The question here is at which pressure the volume per atom of ReWSe2S2 (P-6m2) reaches 18.7 Å³, within 0.1 Å³, and we answer it with PBE+D3(BJ) calculations in GPAW. The calculations can only be carried out at 0, 2, 4 and 6 GPa, so the answer has to come from among these settings.

At 2 GPa, the first calculation yields 18.0 Å³. Our current value is too low. Physics points the way here: pressure lowers the volume per atom. Following that, we moved to 0 GPa and obtained 18.7 Å³. This lies within the tolerance of the target, so the search ends here, after two runs.